The aim is to find the biaxial strain in the (0001) plane at which the band gap of Y3InN4 (R-3m) reaches 1.371 eV, within 0.001 eV. Calculations with r2SCAN in the unnamed code answer this. The atomic positions and cell shapes were taken from a prior PBE relaxation. Runs were possible only at the settings -2.4, -1.2, 0, +1.2 and +2.4 %.

A first calculation at 0 % returns 1.343 eV. This undershoots the target. To learn which way to move, we try -1.2 %. The result is 1.253 eV. Reversing direction, we run at +2.4 %. It returns 1.374 eV. The runs at 0 % and +2.4 % lie on opposite sides of the target. The next setting, +1.2 %, lies between them. It yields 1.371 eV. The tolerance is met, and the search stops after four runs.